Finding a crystal with the required mean nearest-neighbour distance among crystals that contain tin

The mean nearest-neighbour distance is to be 2.0477 Å, within 0.0200 Å, for one of 10 crystals that contain tin. Candidates are calculated singly with r2SCAN, using the unnamed code. The table gives the known mean atomic mass of each candidate.

```
candidate     structure  mean atomic mass (u)
SiGe2Sn3           P3m1                    88
SnC         zinc blende                    65
Ni2PdSn4             P1                   100
ZnSnSb2           I-42d                   107
NiCuAgSn         P2_1/m                    87
SnPb3             I-42d                   185
SnO2             rutile                    50
Ba2TiSnO6         Fm-3m                    54
Sn2C       antifluorite                    83
Au2Sn            I4/mmm                   171
```

For crystals that contain tin, earlier results show the mean nearest-neighbour distance is mostly larger where the mean atomic mass is higher. That points the way. We begin with SiGe2Sn3, which gives 2.6288 Å. Too high. We therefore take SnO2, whose mean atomic mass is lower (50 u), and obtain 2.0593 Å. That matches the target within the tolerance, and the search is complete after two runs.